The task is to locate the pressure at which HfTiSnPbO6 (F-43m) reaches a mean nearest-neighbour distance of 2.126 Å, with a tolerance of 0.002 Å. Calculations were done with PBEsol in GPAW. Only the following settings can be checked: 0, 3, 6 and 9 GPa.

Starting at 0 GPa yields 2.139 Å. At this stage the value is too high. Given that pressure usually brings the atoms closer together, 3 GPa is the setting to try. It returns 2.127 Å. The result meets the target (2.126 Å) within tolerance. Search complete.